This memo tracks a search over 14 crystals of four elements. Target density: 4.496 g/cm³, within 0.200 g/cm³. Runs use PBE in VASP, one crystal at a time.

Candidates and their known mean atomic mass:

```
candidate   structure  mean atomic mass (u)
HfSiGe2O8          P2                  40.0
RbK2Mn2F7      I4/mmm                  33.9
Al3Ga2BAs6       P3m1                  56.7
HfSi2GeO8          P2                  36.3
Sr2TiOsS6        I4/m                  60.6
EuGaRu2As        I4mm                  99.7
BaCaBi2Sb2         Cm                 139.8
LiInAsCl        P-6m2                  58.0
NbAu3Te2S2       Cmm2                 125.4
MnGaPtRu        F-43m                 105.2
KSrVO4           Pnma                  34.5
NbSi2Ge2C        P3m1                  51.1
MnFeNiPd         Pmmm                  69.0
Rb2NaBiCl6     P4/mmm                  61.6
```

The choice follows a trend seen in earlier results. For crystals of four elements, those with a higher mean atomic mass mostly have a higher density.

1. We start with LiInAsCl. Result: 3.356 g/cm³.
2. Below target. Next candidate: MnFeNiPd, whose mean atomic mass is higher at 69.0 u. Result: 8.718 g/cm³.
3. The last two results, on a straight line, point to a mean atomic mass of about 60.3 u. Sr2TiOsS6 (60.6 u) is nearest and gives 4.836 g/cm³.

The search ends here without a match. The expected mean atomic mass lies between 58.0 u and 60.6 u. This follows from the data collected and the rule used to pick candidates. The untried candidates all lie outside this range. Sr2TiOsS6 came closest, with 4.836 g/cm³.